# Locating the pressure at which Hf4Ti4CN7 (Amm2) reaches a set lattice parameter c

The task is to find the pressure that puts the lattice parameter c of Hf4Ti4CN7 (Amm2) at 8.638 Å, with a tolerance of 0.010 Å. We calculate with PET-MAD-S 1.6, using UPET. The available settings are 0, 5, 10 and 20 GPa. There are no runs at any other setting.

At 0 GPa, the result is 8.858 Å. We know that pressure usually shortens the lattice parameters. With the current value too high, that points to 10 GPa, and the run there gives 8.741 Å. A straight line through the last two runs reaches the target at about 18.8 GPa. The nearest available setting is 20 GPa, which gives 8.640 Å. That is close enough to 8.638 Å, within the tolerance, so the search ends after three runs.